**Search over pressure for a target density of LaAuGe (P6_3mc)**

This section finds the pressure giving LaAuGe (P6_3mc) a density of 9.53 g/cm³, within 0.01 g/cm³, using r2SCAN calculations in VASP 6.6.1. The data set contains runs at 0, 0.5, 1, 1.5 and 2 GPa and at no other settings.

At 0 GPa, the first calculation yields 9.47 g/cm³.

Value so far: too low. Physically, pressure raises the density. The search therefore moves to 0.5 GPa, with the result 9.53 g/cm³. This value meets the target within the tolerance, and the search is finished after two runs.